Which biaxial strain in the (001) plane gives ZnCdO2 (Cm) a density of 6.238 g/cm³, within 0.010 g/cm³? Calculations with MACE-MPA-0 in MACE will tell us. Before guessing, remember that the setting can only be -4.5, -3, -1.5 and 0 %, because those are the runs we are able to do.

Our first run is at 0 %, and it returns 5.983 g/cm³. With the value too low, and given that stretching a crystal usually lowers its density, the next setting to try is -1.5 %. It gives 6.058 g/cm³. A straight line through the last two runs hits the target at about -5.1 %. The nearest available setting is -4.5 %, and there we get 6.239 g/cm³. So -4.5 % is our answer, with 6.239 g/cm³, found in three runs.

Now lining up the runs in the order they were made gives the following table.

```
strain (%)  density (g/cm³)
0                     5.983
-1.5                  6.058
-4.5                  6.239
```